Screening of crystals that contain potassium for a given band gap

Calculations with PW91 in GPAW are used to find which of 9 crystals that contain potassium has a band gap of 4.0 eV to within 0.1 eV, treating one candidate at a time. The geometries were not optimized with the present method. They had been relaxed with PBEsol in advance.

Values of mean atomic mass, already available for each candidate, are as follows.

```
candidate          structure  mean atomic mass (u)
KScTi2O6                Pmm2                 27.58
KCu3O2                  R-3m                 43.62
KLi4NbO5                 P-1                 21.80
CsKCa2P2                Pmmm                 52.35
K3Sb                   Fm-3m                 59.76
KHf2BiO6                Amm2                 70.11
K2NiO2                I4/mmm                 33.78
K3Na3Sb2O8                P2                 34.86
KMgF3       cubic perovskite                 24.08
```

Earlier results for crystals that contain potassium show that those with a higher mean atomic mass mostly have a smaller band gap. This guides the choice of candidates. Beginning with CsKCa2P2, the calculation yields a band gap of 0.0 eV. Since the value falls short of the target, the next candidate should have a lower mean atomic mass. The calculation for KLi4NbO5, whose mean atomic mass is 21.80 u, gives 4.0 eV. This lies within the tolerance, and the crystal is accordingly the one being looked for.